We have 8 crystals of space group P-6m2 that contain carbon, and we want the one whose formation energy comes to 0.2339 eV/atom, give or take 0.0500 eV/atom. Each candidate gets its own rev-vdW-DF2 calculation in Quantum ESPRESSO.

We start from what earlier calculations tell us about the volume per atom of each candidate:

\begin{tabular}{lr}
\hline
candidate & volume per atom (Å³) \\
\hline
SiPbC2 & 18.3 \\
SiPb2C & 27.6 \\
ZrSiC2 & 15.5 \\
GeSn2C & 21.2 \\
HfSiC2 & 13.1 \\
TiSiC2 & 11.4 \\
GeSnC2 & 17.5 \\
GePbC2 & 18.2 \\
\hline
\end{tabular}

Among crystals of space group P-6m2 that contain carbon, earlier results show that a larger volume per atom mostly comes with a higher formation energy. This guides which candidate we try next.

1. Starting with GeSn2C, the formation energy is 1.1173 eV/atom.
2. The result exceeds the target. The next choice, HfSiC2, has a smaller volume per atom of 13.1 Å³ and gives 0.3719 eV/atom.
3. The linear estimate from the last two results is a volume per atom of about 11.6 Å³. We take TiSiC2 (11.4 Å³), the closest one left, and get 0.2025 eV/atom.

This result is close enough to 0.2339 eV/atom, which makes it the crystal we were after.